### Al2PN (P-4m2): determination of the biaxial strain in the (110) plane required for a specified mean nearest-neighbour distance

The aim is to establish, by PET-OMAD-S calculations in UPET 0.3.1, the biaxial strain in the (110) plane at which the mean nearest-neighbour distance of Al2PN (P-4m2) equals 2.076 Å to within 0.001 Å. The settings that can be calculated are 0, +0.8, +1.6 and +2.4 %. Values in between cannot be run.

We began at 0 %, which gives 2.058 Å. The value so far is too low. Since stretching a crystal usually moves its atoms apart, the next setting is +0.8 %, on the side this indicates. It gives 2.064 Å. On a linear estimate the target lies at roughly +2.40 %, so the next run was at +2.4 %. It gives 2.076 Å. That is close enough to the target, and the search stops at this point.